In this exercise, the biaxial strain in the (001) plane is varied until the volume per atom of SrTiO3 (cubic perovskite) equals 12.39 Å³ within 0.03 Å³. The values are calculated with rigid-ion Morse using LAMMPS. Runs may be carried out at 0, +1, +2 and +3 %, and at no other settings.

Starting at +1 %, we obtain 12.20 Å³. Because stretching a crystal usually gives it more volume, a result that is too low tells us on which side of the current setting to look. The next run uses +2 % and yields 12.33 Å³. The last step went in the right direction but not far enough, so we go further, to +3 %. This gives 12.47 Å³. We conclude that the target of 12.39 Å³ cannot be met with the available settings. It falls between the results for +2 % and +3 %, neighbours in the list, and both miss the tolerance. The closest result, 12.33 Å³, belongs to +2 %. A linear fit between the two points reaches the target at about +2.4 %.